The target is an effective hole mass of 0.6 mₑ, within 0.1 mₑ, among 11 crystals that contain gallium. Calculations with PBE in GPAW were done for one candidate at a time. Prior to the calculations reported here, each structure was relaxed with PBEsol. Values of the band gap from earlier calculations are available for all the candidates and are listed in the table.

| candidate | structure | band gap (eV) |
|---|---|---|
| AlGa2InP4 | Pm | 1.3 |
| GaInB2N4 | I-4 | 2.8 |
| Sc2Al3GaN6 | C2/m | 1.7 |
| AlGa2SbAs2 | C2 | 0.6 |
| AlGaAg2S4 | I-4 | 1.5 |
| Ga3In5Se8 | C2 | 0.4 |
| AlGa7As6P2 | Cm | 0.9 |
| Al4GaP5 | I-4 | 1.6 |
| AlGaInAs3 | Imm2 | 0.6 |
| GaInBi2O6 | P-6m2 | 1.3 |
| Al3GaInBP6 | Cm | 0.5 |

The choice of candidates was guided by earlier results for crystals that contain gallium, in which a larger band gap is mostly accompanied by a larger effective hole mass. The search started with AlGa2InP4, giving an effective hole mass of 0.2 mₑ. The result falls short of the target, so Sc2Al3GaN6 was chosen for its larger band gap (1.7 eV). It gives 0.5 mₑ. This lies close enough to the target of 0.6 mₑ, so the search ended with this crystal after two runs.